Calculations with PBE, run in CP2K 2026.2, were used to find the biaxial strain in the (110) plane that brings the strain normal to the plane of TiRu (CsCl type) to −1.10 %, allowing a deviation of 0.10 %. Calculations for this entry are available only at -1.6, -0.8, +0.8 and +1.6 %.

A first calculation at +1.6 % returns −1.40 %. So far the result is too low. It is known that a crystal that is stretched in a plane usually gets thinner across it, so −0.8 % is the natural next step, and it gives 0.68 %. As the target sits between the results at −0.8 % and +1.6 %, the next calculation uses +0.8 % from within that range, with the result −0.69 %. This search does not end in a match. The results for the neighbouring settings +0.8 % and +1.6 % lie on either side of the target of −1.10 %, each outside the tolerance. The nearer is +1.6 % at −1.40 %. By linear interpolation, the target corresponds to about +1.26 %.